The biaxial strain in the (010) plane at which W6Mo (Fmmm) reaches a given density

To find the biaxial strain in the (010) plane at which W6Mo (Fmmm) has a density of 17.786 g/cm³ (within 0.040 g/cm³), calculations were run with PBE using SIESTA 5.4.2. Calculations exist at -2, -1, 0, +1 and +2 %. Settings in between were not run.

Starting at 0 %, the calculation gives 17.584 g/cm³. At this point the value is too low. The search continues on the side given by the fact that stretching a crystal usually lowers its density, which leads to -2 % and a result of 17.998 g/cm³. From a straight line through the last two points, the target lies at about -1.0 %. The run at -1 %, which is closest to that, gives 17.791 g/cm³. This meets the target of 17.786 g/cm³ within the tolerance. The search took three runs in total.